Our aim was to tune the pressure until the volume per atom of TiTaO4 (Cmmm) came within 0.02 Å³ of 10.84 Å³. All runs were done in SIESTA with PBEsol. The runs were limited to 0, 2.5, 5, 7.5 and 10 GPa, so no other settings were available to us.

The run at 0 GPa comes out at 11.07 Å³.

Our current value is too high. From physics we expect that pressure lowers the volume per atom. Following that, we chose 5 GPa, and it gave 10.85 Å³.

That is within the tolerance, so the search stops here.